Which of 10 crystals that contain nitrogen has a mean nearest-neighbour distance of 2.1503 Å, within 0.0200 Å? Calculations with r2SCAN in VASP answer this, one candidate at a time. The table below lists the mean atomic mass, already known, for each of the candidates.

| candidate | mean atomic mass (u) |
|---|---|
| ZrHf2TiC2N2 (P3m1) | 69 |
| LiN3 (C2/m) | 12 |
| YScGa2N4 (P4mm) | 41 |
| TaSeN (C2/m) | 91 |
| Ga2AsN (P-4m2) | 57 |
| LaZrNO2 (Pmma) | 55 |
| Hf2TiNbN4 (Imma) | 69 |
| Hf2TiCN2 (P3m1) | 74 |
| B6P5N (Cm) | 19 |
| Hf4CN2 (Cmme) | 108 |

For crystals that contain nitrogen, earlier results suggest a simple guide: a higher mean atomic mass usually comes with a larger mean nearest-neighbour distance. The choice of candidates follows this rule.

We begin with Hf2TiCN2, for which the calculation gives 2.2041 Å.

This is too high, so a crystal with a lower mean atomic mass comes next: ZrHf2TiC2N2, whose mean atomic mass is 69 u. It gives 2.2499 Å.

The result for ZrHf2TiC2N2 departs from the target, against the rule of thumb, which makes clear that the mean atomic mass is not all that counts. The search proceeds nonetheless. To bring the result down, a crystal with a lower mean atomic mass is chosen, namely Ga2AsN at 57 u, and it yields 2.1405 Å.

This meets the target 2.1503 Å within the tolerance, and the search among the crystals concludes after three runs.